**Search for the share of S replaced by Se that gives Cd2HgS3 (P3m1) a target bulk modulus**

At which share of S replaced by Se does Cd2HgS3 (P3m1) have a bulk modulus of 54.68 GPa? A deviation of up to 0.50 GPa is accepted. The search uses PBEsol calculations run in the unnamed code. No runs can be made at settings other than 0, 16.7, 66.7, 83.3 and 100 %.

A first run at 100 % gives 51.79 GPa. Step one took the extreme setting. The value came out too low. This leaves settings on a single side. 83.3 % is chosen next. The result is 53.11 GPa. The last two results define a straight line. It meets the target near 63 %. The next run is at 66.7 %, the nearest available setting, and gives 54.45 GPa. The target of 54.68 GPa is met within the tolerance. The search stops here.